The band gap across films that contain nitrogen: finding a match

Which of 10 films that contain nitrogen has a band gap of 1.7 eV, give or take 0.1 eV? To answer this, we calculate the band gap of one candidate after another, using PBE in CP2K.

The following table shows the mean nearest-neighbour distance for each candidate, as obtained in earlier calculations.

```
candidate      crystal structure    film  mean nearest-neighbour distance (Å)
HfN(110)               rock salt   4.8 Å                                 2.21
Al2PN(11-20)                P3m1   6.9 Å                                 1.97
AlBPN(11-20)                P3m1   9.5 Å                                 1.73
NbN(10-10)             NiAs type   5.2 Å                                 2.14
GaInN2(010)               Pmc2_1  11.8 Å                                 2.01
YInN2(110)                P4/mmm   9.5 Å                                 2.35
Ga2AsN(11-20)                R3m   5.4 Å                                 2.07
AlN(001)               rock salt  10.1 Å                                 2.02
Sc2GaN3(010)                Immm   6.7 Å                                 2.19
ZrHfN2(110)               P4/mmm   6.9 Å                                 2.22
```

The choice of candidates is guided by earlier results for films that contain nitrogen, in which a larger mean nearest-neighbour distance mostly comes with a smaller band gap.

1. The first candidate is Sc2GaN3(010), and the calculation gives 1.0 eV.
2. The result lies below the target. Following the rule of thumb, we pick a crystal whose mean nearest-neighbour distance is smaller, namely Ga2AsN(11-20) (2.07 Å), and obtain 0.3 eV.
3. Against our expectation, the result for Ga2AsN(11-20) moved away from the target, a reminder that the mean nearest-neighbour distance is only a rough guide. The search continues. Because the value is below the target, we look for a smaller mean nearest-neighbour distance and take Al2PN(11-20) (1.97 Å). Its result is 1.5 eV.
4. Since we are below the target, the next candidate should have a smaller mean nearest-neighbour distance. We choose AlBPN(11-20), whose mean nearest-neighbour distance is 1.73 Å, and get 1.7 eV.

The search among the crystals is complete, since this one meets the target of 1.7 eV.